### Finding the strain along [11-20] under uniaxial stress at which W4SeS7 (P3m1) reaches a given minimum direct gap

The question is at which strain along [11-20] under uniaxial stress the minimum direct gap of W4SeS7 (P3m1) reaches 1.34 eV, within 0.01 eV. I answered it with optB88-vdW calculations in CP2K. The crystal structures had been relaxed with rev-vdW-DF2 before these calculations. Runs are possible only at -3, -2, -1 and 0 %.

The first setting is 0 %. The result is 1.28 eV.

With the first run at the limit of the range giving a value that was too low, every remaining setting lies on one side of it. Next in line was -1 %, which gave 1.34 eV. This lies within the tolerance of the target, which ends the search.